The target is a density of 3.2 g/cm³ within 0.2 g/cm³. Candidates are 11 crystals of three elements, calculated successively with vdW-DF-cx in SIESTA.

Known values of mean atomic mass for all candidates are given below.

| candidate | structure | mean atomic mass (u) |
|---|---|---|
| NiPtSi | half-Heusler | 93.95 |
| InCuF4 | R-3m | 42.39 |
| VCrTe4 | P2/m | 102.22 |
| Cu2NF | P-4m2 | 40.02 |
| PbZrO3 | cubic perovskite | 69.28 |
| SnTeS | P3m1 | 92.79 |
| GaAlSb2 | Cm | 85.06 |
| MgZnSe2 | R-3m | 61.91 |
| AuSn2Sb | P-3m1 | 139.04 |
| BSbN2 | P-6m2 | 40.15 |
| LiAlGe | half-Heusler | 35.52 |

Earlier results show that crystals of three elements with a higher mean atomic mass mostly have a higher density. The selection follows this trend. For AuSn2Sb, the first candidate, the density is 8.6 g/cm³. This is too high, so a crystal with a lower mean atomic mass follows: MgZnSe2 (61.91 u), giving 5.1 g/cm³. The result exceeds the target. Next is LiAlGe, with a lower mean atomic mass of 35.52 u, which yields 3.2 g/cm³. This crystal fulfils the requirement, and the search is complete after three runs.